At what share of P replaced by Bi does the lattice parameter a of GaP (zinc blende) reach 5.4946 Å, within 0.0040 Å? Calculations with r2SCAN in the unnamed code answer the question. The calculations could be run only at 0, 3.7, 6.25 and 12.5 %.

The search begins at 3.7 %, which gives 5.4835 Å. Too low, then. One point alone does not reveal the direction, so the next run is at 12.5 %. It returns 5.5630 Å. The target lies between the results at 3.7 % and 12.5 %. So the next run is at 6.25 %, between the two. It gives 5.5031 Å. The search stops here with no setting that fits. Neighbouring settings 3.7 % and 6.25 % give results on either side of 5.4946 Å. Neither is within the tolerance. Setting 6.25 % comes closest, with 5.5031 Å. Linear interpolation puts the target at around 5.1 %.

The runs are gathered in the table that follows. Their order matches the order in which they were made.

| share replaced (%) | a (Å) |
|---|---|
| 3.7 | 5.4835 |
| 12.5 | 5.5630 |
| 6.25 | 5.5031 |